## Tuning the volume per atom of Ni3RuSi4 (Pm) by biaxial strain in the (001) plane

The question for this entry: at which biaxial strain in the (001) plane does the volume per atom of Ni3RuSi4 (Pm) reach 12.75 Å³, within 0.01 Å³? We answer it with PBE calculations in the unnamed code. Calculations can be done at -0.5, 0, +0.5 and +1 %, and at no other setting.

We start at -0.5 % and get 12.53 Å³. The value so far is too low. Since stretching a crystal usually gives it more volume, the next setting to try is +0.5 %, which gives 12.68 Å³.

From the last two runs, a straight line predicts the target at roughly +0.97 %. The nearest setting on offer is +1 %. It yields 12.75 Å³. That is close enough to 12.75 Å³ to count, so the search ends after three runs.

The runs described above are listed below in the order in which they were made.

```
strain (%)  volume per atom (Å³)
-0.5                       12.53
0.5                        12.68
1                          12.75
```